The question is at which biaxial strain in the (0001) plane the band gap of Cd2TeSe (R3m) reaches 0.28 eV, within 0.01 eV. I answered it with PBE+D3(BJ) calculations in CP2K 2026.2. The setup allows runs at 0, +1, +2 and +3 % and at no other settings.

I started at 0 %, which gives 0.21 eV. With the first run at the limit of the range giving a value that was too low, every remaining setting lies on one side of it. Next in line was +1 %, which gave 0.24 eV. The last two runs give a linear estimate of about +2.3 %. The next run is at +2 %, the nearest setting, and gives 0.28 eV. This lies within the tolerance of the target, which ends the search.